We sought the share of Ti replaced by Hf at which the volume per atom of Ti2SiGe (Pmmm) reaches 16.989 Å³, within 0.100 Å³. The volume per atom was calculated with PBEsol in VASP. Only 0, 25, 50, 75 and 100 % are available as settings for the runs.

At 0 %, the result is 14.864 Å³. Since the first run used an extreme setting and came out too low, the search could only continue in one direction. 50 % was next and gave 16.244 Å³. From a straight line through the last two results, the target lies at about 77 %. At 75 %, the closest setting, the value is 16.978 Å³. The result is close enough to 16.989 Å³, so no further runs were needed.